## The Fermi velocity of TaRe (Cmmm) and the strain along [010] under uniaxial stress that delivers it

The question is simple: for which strain along [010] under uniaxial stress does the Fermi velocity of TaRe (Cmmm) come to 7.147 ×10⁵ m/s, within a margin of 0.007 ×10⁵ m/s? Calculations with PBE in Elk supply the answer. Each structure had first been relaxed with LDA, a separate method from that used for the calculations themselves. The choice is limited, as the calculations can be carried out only at -0.5, 0, +0.5 and +1 %.

We begin at +1 %, which yields 7.043 ×10⁵ m/s.
The search began at an extreme setting, and the result came out too low. That leaves settings on one side only. Trying +0.5 % next gives 7.106 ×10⁵ m/s.
A linear estimate from the last two runs points to roughly +0.17 %, so the next run is at 0 %, the nearest available, giving 7.147 ×10⁵ m/s.
This falls within the tolerance of the target, and the search ends after three runs.